### Target maximum zone-centre phonon frequency without LO shift of H2SeC4N (P2_1/c): scan over pressure

The maximum zone-centre phonon frequency without LO shift of H2SeC4N (P2_1/c) was to be brought to 3225.3 cm⁻¹, within 0.6 cm⁻¹, by choice of the pressure. The runs used HSE06+D3 in VASP. Only the settings 0, 0.5, 1 and 1.5 GPa were available for the runs.

A first run at 1.5 GPa gave 3234.7 cm⁻¹. With the first run already at the end of the available settings and its result too high, only one side was left to search. The run at 0.5 GPa followed and gave 3227.1 cm⁻¹. The right way, but not far enough: a run at 0 GPa, further along, gave 3224.3 cm⁻¹. No setting met the tolerance. The target of 3225.3 cm⁻¹ lay between the results for the neighbouring settings 0 GPa and 0.5 GPa, but neither was close enough. The closer of the two was 0 GPa, with 3224.3 cm⁻¹. A straight line between the two results reached the target at about 0.18 GPa.